### Tuning the mean nearest-neighbour distance of TaRe (Cmmm) by strain along [010] under uniaxial stress

TaRe (Cmmm): which strain along [010] under uniaxial stress gives a mean nearest-neighbour distance of 2.7388 Å, to within 0.0006 Å? Calculations with PBE in CP2K 2026.2 should answer this. Only -0.5, 0, +0.5 and +1 % can be run, and nothing else is available.

Began at 0 % and got 2.7425 Å. Result above target, direction not yet known. A further run at +0.5 % gives 2.7384 Å.

This is close enough to 2.7388 Å, so the search ends here, after two runs. For exactly 2.7388 Å, interpolation between the runs gives a setting of about +0.451 %.